I wanted to find which of 15 crystals of space group Aem2 has a mean nearest-neighbour distance of 2.345 Å, within 0.020 Å, calculating the mean nearest-neighbour distance for one candidate at a time with PBEsol in VASP 6.6.1. I list the candidates with their mean atomic mass, which was available before the search.

| candidate | mean atomic mass (u) |
|---|---|
| Ga2HgS4 | 66.9 |
| Ag2GePbS4 | 78.0 |
| WMoSi2Ge2 | 80.2 |
| CuAgHgGeSe4 | 95.1 |
| Ti2Si3Ge | 42.1 |
| GaCuTeS | 73.2 |
| ZnHg2PbTe4 | 148.0 |
| LaMgScO4 | 38.9 |
| GaInHgS4 | 73.3 |
| Hg4Te2SeS | 146.1 |
| Cu2ZnSnS4 | 54.9 |
| GaAuTeS | 106.6 |
| Cd2GeSnAs4 | 89.5 |
| CdCu2SnSe4 | 84.3 |
| CoNiB | 42.8 |

Earlier results for crystals of space group Aem2 link the two properties: a higher mean atomic mass mostly means a larger mean nearest-neighbour distance. I pick the candidate accordingly. I started with Cd2GeSnAs4 and obtained 2.521 Å. To bring the value down, I picked Cu2ZnSnS4, with a lower mean atomic mass (54.9 u), and got 2.283 Å. A straight line through the last two results puts the target at a mean atomic mass of about 63.9 u. Of the remaining candidates, Ga2HgS4 comes nearest (66.9 u), and it gave 2.301 Å. To bring the value up, I picked GaInHgS4, with a higher mean atomic mass (73.3 u), and got 2.359 Å. This is the crystal the search was meant to find, and no further candidates need checking.